**Tuning the film height of Sr2CuI2O2 (single layer) by biaxial strain in its plane**

At which biaxial strain in its plane does the film height of Sr2CuI2O2 (single layer) reach 6.855 Å, within 0.006 Å? Calculations with PBE in Quantum ESPRESSO answer this. Runs are possible only at -1, -0.5, 0, +0.5 and +1 %.

First run: at 0 %, the value is 6.889 Å. This is too high. One run does not show which way to go. A second run at -1 % gives 6.955 Å.

A linear estimate from the last two runs points to about +0.52 %. We run at +0.5 %, the closest setting available. The result is 6.857 Å. This falls within the tolerance of the target value, 6.855 Å. The search ends after three runs.